**Which isotropic strain gives RbBr (rock salt) the pressure we want**

Take RbBr (rock salt). Which isotropic strain gives it a pressure of -0.18 GPa, to within 0.08 GPa? We'll find out by running PBEsol in the unnamed plane-wave code. Runs are possible at -3, -2.5, -2, -1.5, -1, -0.5, +0.5, +1, +1.5, +2, +2.5 and +3 %. That's the full list.

Start with +3 %. It comes out at -0.98 GPa. So far the value is too low. We know that compressing the lattice raises the pressure. So the next setting is +1.5 %. It gives -0.55 GPa. Draw a straight line through the last two runs. It hits the target at about +0.21 %. The nearest setting we can use is +0.5 %. There we get -0.19 GPa. Close enough to -0.18 GPa. We can stop.